This section determines the share of In replaced by Pd at which the maximum atomic spin moment of InCoCuAg (P3m1) reaches 1.505 μB, within 0.020 μB. The question is answered by calculations with PBE in SIESTA. The calculations rest on crystal structures obtained beforehand by relaxation with PBEsol. Only the settings 0, 33.3, 66.7 and 100 % are accessible to calculation.

A first calculation is carried out at 100 % and returns 1.857 μB. A result above the target at the outermost setting leaves only one direction open for the search. The calculation proceeds to 33.3 %, which gives 1.623 μB. The last step went in the right direction but not far enough. The next run is therefore made at 0 %, further along, and gives 1.519 μB. At 0 %, the calculation gives 1.519 μB, which meets the target. This completes the search after three runs.